Which strain along [1-100] under uniaxial stress brings Al3Ir (R-3m) to the target mean nearest-neighbour distance?

This part looks for the strain along [1-100] under uniaxial stress that gives Al3Ir (R-3m) a mean nearest-neighbour distance of 2.6229 Å, within 0.0005 Å. All runs use PBEsol in VASP 6.6.1. Calculations are only available at the following settings: -2.4, -1.6, -0.8 and 0 %.

The starting point is -0.8 %, with a result of 2.6189 Å. With the value too low at this point, the physics helps: stretching a crystal usually moves its atoms apart. Following that, the next setting is 0 %, which gave 2.6227 Å. This is close enough to the target of 2.6229 Å, and the search ends after two runs.